## Biaxial strain in the (0001) plane as a control of the maximum atomic spin moment in Mn2Te3 (R-3c)

The aim is the biaxial strain in the (0001) plane that brings the maximum atomic spin moment of Mn2Te3 (R-3c) to 2.890 μB within 0.010 μB. The calculations use WC in FLEUR. All structures used here were relaxed beforehand with PBEsol. Calculations are available only at -1.6, -0.8, 0, +0.8 and +1.6 %.

The calculation at -0.8 %, the starting point, gives 2.691 μB. Since the result falls short of the target and the direction of change is not yet known, a second run follows at +0.8 %, yielding 2.840 μB. Drawing a straight line through the last two results gives about +1.34 % for the target. At +1.6 %, the nearest setting available, the result is 2.894 μB. This value falls within the tolerance, and no further runs are needed.